Problem: which of the 15 crystals that contain aluminium has an elastic constant C44 of 100.05 GPa, to within 3.00 GPa? The elastic constant C44 is calculated with PET-OMat-S in UPET, one candidate at a time. We begin with the formation energy of each candidate, known from earlier calculations.

\begin{tabular}{lrr}
\hline
candidate & structure & formation energy (eV/atom) \\
\hline
YAl8Ni4 & I4/mmm & -0.601 \\
Al2In4Sb3As3 & P3m1 & -0.183 \\
Al3NiPtRh & P4mm & -0.879 \\
AlIn5Sb3As3 & P3m1 & -0.160 \\
LiAlAgAu & F-43m & -0.268 \\
GaAlN2 & R3m & -0.975 \\
TiAl2Rh & R-3m & -0.444 \\
AlGaIn2N4 & P3m1 & -0.380 \\
TiAlCoCu & P4mm & -0.366 \\
LiAlS2 & P3m1 & -1.154 \\
Sc2AlGaN4 & R3m & -1.254 \\
Ti2Al2Cu & R3m & -0.072 \\
Al2Fe6Si3Sn & P3m1 & -0.239 \\
AlCu2Ru & R-3m & -0.157 \\
TiAlNiRu & P4mm & -0.661 \\
\hline
\end{tabular}

We are guided by earlier results for crystals that contain aluminium: where the formation energy is higher, the elastic constant C44 is mostly lower. The first candidate is TiAlNiRu. Its elastic constant C44 comes out at 78.61 GPa. Too low, so Al3NiPtRh is tried next, with its lower formation energy of -0.879 eV/atom. Result: 97.28 GPa. This crystal therefore meets the requirement, which ends the search.